### Determination of the strain along [010] under uniaxial stress that yields a target band gap in Cd4TeSeS2 (Cm)

The target is a band gap of 0.559 eV for Cd4TeSeS2 (Cm), within 0.010 eV. The corresponding strain along [010] under uniaxial stress is located by a sequence of PBE calculations in SIESTA. All values refer to crystal structures that had been relaxed with PBEsol in an earlier step. Within the present scheme, calculations are possible exclusively at -1.5, 0, +1.5 and +3 %.

The initial run is made at 0 % and yields 0.644 eV. This exceeds the target. To establish which way the value changes, a second run is made at +3 %, with the result 0.764 eV.

A straight line through the last two runs reaches the target at about -2.1 %. The nearest available setting, -1.5 %, gives 0.558 eV. This value meets the target of 0.559 eV within the tolerance, and no further run is needed.

The runs described above are listed below in the order in which they were performed.

\begin{tabular}{lr}
\hline
strain (\%) & band gap (eV) \\
\hline
0 & 0.644 \\
3 & 0.764 \\
-1.5 & 0.558 \\
\hline
\end{tabular}